For In4Se3S (P3m1), we search for the strain along [1-100] under uniaxial stress that brings the transverse strain to −0.289 %, accepting any result within 0.030 %. All runs use PBE+D3(BJ) in VASP 6.6.1. Runs are available at -1, -0.5, +0.5 and +1 % and at no other settings.

Starting at +0.5 %, we get a result of −0.149 %. The value obtained so far is too high. Since a crystal that is stretched in one direction usually shrinks across it, the next run uses +1 %, which gives −0.287 %. This is within the tolerance, so the search is complete.